**Exercise: setting the in-plane stress of SnSe (rock salt) by changing the biaxial strain in the (110) plane**

At which biaxial strain in the (110) plane does the in-plane stress of SnSe (rock salt) reach 1.4 GPa, within 0.3 GPa? We answer this with rSCAN calculations in VASP. The settings you can choose from are -2.4, -1.2, +1.2 and +2.4 %, and nothing in between can be run.

Our first run is at -1.2 %. The result is -1.3 GPa. So far the value is too low. Since more stretching needs more tensile stress, the next run uses +2.4 %, which gives 2.3 GPa. The linear estimate from the last two runs is about +1.5 %. Of the available settings, +1.2 % is nearest. It gives 1.2 GPa. That is close enough to the target of 1.4 GPa, and we stop after three runs.